Task: set the biaxial strain in the (001) plane so that the density of Ti2SiGeO8 (Imm2) is 4.85 g/cm³, within 0.01 g/cm³. Method: r2SCAN. Program: VASP. Only the settings -3, -2, -1 and 0 % can be computed.

The first run, at 0 %, gives 4.72 g/cm³.

The value so far is too low. Since stretching a crystal usually lowers its density, the next setting is -2 %. It gives 4.85 g/cm³. The target 4.85 g/cm³ is met within the tolerance. The search ends here.